We look for the biaxial strain in the (0001) plane at which Al2SbAs (R3m) has a strain normal to the plane of 0.5 %, within 0.1 %, and run PBE+D3(BJ) calculations in Quantum ESPRESSO to find it. We can run the calculations only at -1.5, -0.75, +0.75 and +1.5 %.

Starting at +0.75 %, we obtain -0.4 %. With the value too low, we turn to -1.5 %, because a crystal that is stretched in a plane usually gets thinner across it. This run gives 0.8 %. A straight line through the last two runs reaches the target at about -0.94 %. The nearest available setting is -0.75 %, which gives 0.4 %. This lies within the tolerance, so the search stops here after three runs.

Here are all of these runs in one table, in the order we ran them.

```
strain (%)  normal strain (%)
0.75                     -0.4
-1.5                      0.8
-0.75                     0.4
```